Which biaxial strain in the (001) plane brings the effective hole mass of Al3InO6 (Cm) to 2.774 mₑ? We accept results within 0.040 mₑ. Each run is done with VASP 6.6.1 at the PW91 level. The crystal structures were relaxed beforehand with PBE. Runs are only possible at -1, 0, +0.5 and +1 %.

Starting point: 0 %. This gives 2.916 mₑ.

The value is above the target. To find the direction, a second run is made at +1 %. The result is 3.506 mₑ.

Wrong direction. A run at −1 %, on the other side, gives 2.696 mₑ.

The target of 2.774 mₑ lies between the results for −1 % and 0 %. These two settings are neighbours. Neither result falls within the tolerance. The nearest is −1 %, at 2.696 mₑ. A linear estimate puts the matching setting at about −0.65 %.